# Screening of films that contain tellurium for a given electron affinity

Objective: an electron affinity of 3.935 eV ± 0.030 eV among 8 films that contain tellurium. Method: PBEsol+D3 in GPAW, one candidate per run. Structures used here come from an earlier relaxation with r2SCAN. Starting point: band gap per candidate, from earlier calculations.

```
candidate	crystal structure	film	band gap (eV)
BeCd4Te3Se2(010)	Cm	8.7 Å	1.62
MgTe(10-10)	wurtzite	11.9 Å	2.42
ZnHgTeS(11-20)	P3m1	8.6 Å	1.21
ZnHgTeSe(11-20)	R3m	8.6 Å	1.13
MgCd2Te2Se(11-20)	P3m1	4.5 Å	2.48
Cs2TeCl6(111)	Fm-3m	18.1 Å	2.67
Mg5Te3Se2(100)	C2/m	18.3 Å	1.16
HgZnTe2(11-20)	R3m	11.1 Å	0.89
```

Among films that contain tellurium, a larger band gap has mostly gone with a smaller electron affinity in earlier results, and the search uses this to choose the next candidate. The first candidate is Mg5Te3Se2(100). Its electron affinity comes out as 3.990 eV. This is too high, so a crystal with a larger band gap is next: ZnHgTeS(11-20), with 1.21 eV. It gives 4.369 eV. The result for ZnHgTeS(11-20) moved away from the target, against the rule of thumb. Band gap is therefore not the only factor. The search continues. Since the result is above target, BeCd4Te3Se2(010) is chosen for its larger band gap of 1.62 eV. It gives 3.933 eV. The value agrees with 3.935 eV within tolerance, which identifies this crystal as the one being searched for.